Matching a target minimum direct gap within crystals of space group P312

The question here is which of 10 crystals of space group P312 has a minimum direct gap of 4.618 eV, within 0.200 eV. We calculate the minimum direct gap for one candidate at a time with HSE06@PBE in GPAW. Before these calculations, all structures were relaxed with PBEsol.

The table below gives the mean atomic mass of each candidate, which is known beforehand.

| candidate | mean atomic mass (u) |
|---|---|
| LiZnAlF6 | 23.7 |
| CdMoSiO6 | 36.9 |
| MoSnPbO6 | 57.5 |
| CaHfMoO6 | 45.6 |
| CaLiAlF6 | 20.9 |
| SrBiSbO6 | 57.2 |
| BaTaSbO6 | 59.6 |
| CaMoSnO6 | 39.0 |
| SrMoSnO6 | 44.3 |
| CaSnPbCl6 | 64.3 |

For crystals of space group P312, earlier results suggest that the mean atomic mass and the minimum direct gap tend to move in opposite directions: a higher mean atomic mass mostly means a smaller minimum direct gap. That guides which candidate to try.

The first candidate, SrBiSbO6, gives 3.443 eV.

The result is below the target, so we move to a lower mean atomic mass and try CaHfMoO6, at 45.6 u. It gives 4.676 eV.

This is close enough to the target of 4.618 eV, so the search ends with this crystal after two runs.